This search covers 9 crystals that contain nitrogen. The goal is a band gap of 0.86 eV, within 0.05 eV. Candidates are calculated one at a time with PBEsol in Quantum ESPRESSO. The structures used here come from an earlier relaxation with PBE. The table below lists the candidates with their known mean atomic mass.

```
candidate	structure	mean atomic mass (u)
MgGe2PbN4	Cm	54
TiNbCN	R3m	42
Sc5GaN6	Cm	32
Si3N4	P6_3/m	20
ZrHf3CN3	R3m	85
In5BN6	Cm	56
Cu6PdRuN2	P4/mmm	62
TiWCN	P3m1	64
Al7InP4N4	Cm	30
```

For crystals that contain nitrogen, earlier results link two properties. A higher mean atomic mass mostly comes with a smaller band gap. We pick candidates with this in mind.

We start with In5BN6. The result is 0.00 eV. Too low. We move to a lower mean atomic mass and choose Sc5GaN6 (32 u). The result is 0.96 eV. The result is above the target. The next candidate should have a higher mean atomic mass. We take TiNbCN, whose mean atomic mass is 42 u. It gives 0.00 eV. Look at the range of mean atomic mass that the search points to. It runs from 32 u to 42 u. This range follows from the results so far and from the rule that guided the search. None of the remaining candidates lies in it. Of all crystals tried in the three runs, Sc5GaN6 came nearest, at 0.96 eV. So the search ends without finding the wanted crystal.